# Finding a suitable minimum direct gap among crystals that contain germanium

Among 14 crystals that contain germanium, we look for one with a minimum direct gap of 1.91 eV, within 0.08 eV. The minimum direct gap is calculated with PBEsol using the unnamed code, for one candidate after another. We begin with what is already known. Earlier calculations provide the formation energy for every candidate, and these values are collected here.

```
candidate          formation energy (eV/atom)
HfSi5Ge6 (C2)                          0.1834
Li4Hg2SiGeO8 (Pm)                     -1.8117
GeSnO4 (P-42_1m)                      -1.7066
SiGe (wurtzite)                        0.0279
ZrHf2GeO8 (Pmm2)                      -2.9294
Mg2GeSnO6 (C2/m)                      -2.0526
GeF3 (Fm-3m)                          -2.2822
ZrSi2Ge3N8 (Pm)                       -0.6462
ZrMnIrGe (F-43m)                      -0.4257
Sc2GeTe (I-42d)                       -0.4713
CdGeN2 (Pna2_1)                       -0.0732
Ge2Bi2Te5 (Cm)                        -0.0991
ZnCuAgGeS4 (I-4)                      -0.4267
Ag6WGeS8 (Pm)                         -0.2440
```

The choice is guided by earlier results for crystals that contain germanium. In these, a higher formation energy mostly comes with a smaller minimum direct gap. We begin with GeSnO4. Its minimum direct gap comes out as 0.98 eV. That is too low, so the next candidate should have a lower formation energy: GeF3, at -2.2822 eV/atom. It gives 4.12 eV. A straight line through the last two results puts the target at a formation energy of about -1.8771 eV/atom. Of the remaining candidates, Li4Hg2SiGeO8 comes nearest, with -1.8117 eV/atom, and gives 1.90 eV. This crystal therefore meets the target, and the search stops after three runs.